This entry determines, by calculations with r2SCAN in GPAW, the strain along [100] under uniaxial stress that brings the mean nearest-neighbour distance of Si2GeC5 (Cm) to 1.7528 Å within 0.0009 Å. Calculations are available at the following settings only: -2, -1, 0, +1 and +2 %.

At 0 %, the starting point, the result is 1.7449 Å. Given that stretching a crystal usually moves its atoms apart, a value that is too low points towards +2 %. The run at that setting gives 1.7522 Å. This falls within the tolerance of the target, so the search ends.